Goal: a band gap of 0.579 eV ± 0.060 eV among 11 crystals that contain phosphorus. Candidates are calculated one by one (mBJ, VASP 6.6.1). The crystal structures were relaxed beforehand with PBE.

Already available for all candidates is the mean atomic mass:

```
candidate      structure  mean atomic mass (u)
Ga4SbAs2P          P-42m                  72.7
Al3InP4              R3m                  40.0
B6P5N               P31m                  19.5
AlGaBiP             Pmm2                  84.2
Ga4PN3             P-43m                  44.0
GaAlP2             P-4m2                  39.7
GaIn5P6             P31m                  69.1
GaIn5As4P2            Pm                  83.8
Na2AuP              Cmcm                  68.5
Al2Ga2AsP3          Amm2                  45.2
LiZnP       half-Heusler                  34.4
```

Earlier results for crystals that contain phosphorus show that those with a higher mean atomic mass mostly have a smaller band gap. This guides the choice. For GaAlP2, tried first, the band gap comes out at 2.439 eV. To come down, the search turns to a higher mean atomic mass: AlGaBiP (mean atomic mass 84.2 u) yields 0.209 eV. By a straight line through the last two results, the target lies at a mean atomic mass of about 76.8 u, so Ga4SbAs2P (72.7 u) is next: 0.831 eV. The last two results, joined by a straight line, point to a mean atomic mass near 77.4 u. GaIn5As4P2, at 83.8 u, comes nearest and gives 0.571 eV. This crystal is therefore the answer, found after four runs.